Finding the pressure that gives LaScSi2O7 (C2) the change in volume per atom I want

The aim is to locate the pressure for which the change in volume per atom of LaScSi2O7 (C2) comes to −3.420 % within 0.500 %, using SevenNet-0 in SevenNet 0.13.0. Keep in mind that the available settings are limited to 4, 8, 12 and 16 GPa.

The first run, at 16 GPa, gives −13.394 %. The first run used the setting at the very end of the range, and its result was too low, so the search continued with the settings on the only side left, beginning with 12 GPa. It gave −9.287 %. A linear estimate from the last two results points to roughly 6.3 GPa. Running at 8 GPa, the nearest setting to that, gives −6.102 %. Drawing a straight line through the two most recent points puts the target near 4.6 GPa, so the next run is at 4 GPa, the closest setting available, and it yields −3.091 %. This is close enough to the target of −3.420 %, and the search ends after four runs.